# Tuning the density of BP (zinc blende) by strain along [110] under uniaxial stress

The question was at which strain along [110] under uniaxial stress the density of BP (zinc blende) reached 3.034 g/cm³, within 0.005 g/cm³. I answered it with calculations using PBE0 in VASP. I was limited to runs at -2, -1, 0, +1 and +2 %, so no intermediate settings were tried.

My first run was at −2 %. It gave 3.058 g/cm³. Since stretching a crystal usually lowers its density and the current value was too high, the next run went to −1 %. That run gave 3.034 g/cm³. Since that was close enough to 3.034 g/cm³, no further runs were needed.